We have 9 crystals of space group P31m and want one with a bulk modulus of 44 GPa, allowing 7 GPa. Calculations with PET-OMAD-S in UPET are made for one candidate at a time. For each candidate, the table lists the volume per atom from earlier calculations.

| candidate | volume per atom (Å³) |
|---|---|
| In6Sb3AsP2 | 30.3 |
| Be5CdTe6 | 23.8 |
| Ti3Ta3Si2B | 14.7 |
| HfWCN | 11.0 |
| Sr3Zn6SbAs5 | 22.6 |
| Mg5ZnTe6 | 32.4 |
| Ca6Bi3Br2Cl | 35.3 |
| Al5BN6 | 9.6 |
| ZnHg5Te6 | 33.4 |

For crystals of space group P31m, earlier results suggest that volume per atom and bulk modulus mostly move in opposite directions. A candidate with a larger volume per atom is therefore likely to have a lower bulk modulus, and we choose accordingly.

Our first candidate, Sr3Zn6SbAs5, has a bulk modulus of 56 GPa.

The result is above the target. We therefore try Be5CdTe6, with a larger volume per atom of 23.8 Å³, and obtain 54 GPa.

Since we are above the target, we choose a crystal with a larger volume per atom. In6Sb3AsP2, at 30.3 Å³, gives 49 GPa.

This is the crystal we were looking for, and the search ends here after three runs.